## Worked example: tuning the band gap of ZnCdSeS (P3m1) through the strain along [0001] under uniaxial stress

For ZnCdSeS (P3m1), we look for the strain along [0001] under uniaxial stress at which the band gap comes to 1.136 eV, allowing a deviation of 0.006 eV. Each run uses LDA in VASP 6.6.1. Calculations are available only at the following settings: -3.6, -2.4, -1.2 and 0 %.

A first calculation at 0 % returns 1.079 eV. Our first choice was an extreme setting, and it produced a value that is too low. Only one side of the range is left to search. Running -2.4 % gives 1.188 eV. From a linear estimate based on the last two results, the target lies near -1.3 %. At -1.2 %, the closest setting, the result is 1.136 eV. With this result inside the tolerance, the search ends after three runs.